Using CP2K 2026.2 with LDA, we look for the pressure at which the lattice parameter c of TiSi2 (Fddd) comes to 8.3070 Å, to within 0.0090 Å. At settings other than 0, 4, 8 and 12 GPa, no runs can be done.

First run: 0 GPa, giving 8.4345 Å. It is known that pressure usually shortens the lattice parameters. With the current value too high, that points to 4 GPa, and the run there gives 8.3816 Å. Drawing a straight line through the last two points puts the target near 9.6 GPa, so 8 GPa comes next and gives 8.3323 Å. Since the last step fell short, the next run goes further, to 12 GPa, and gives 8.2868 Å. Between 8 GPa and 12 GPa lies the target, 8.3070 Å, but neither of these neighbouring settings comes within the tolerance. 12 GPa gives the closest result, 8.2868 Å. Interpolating linearly between the two results gives an estimate of about 10.2 GPa.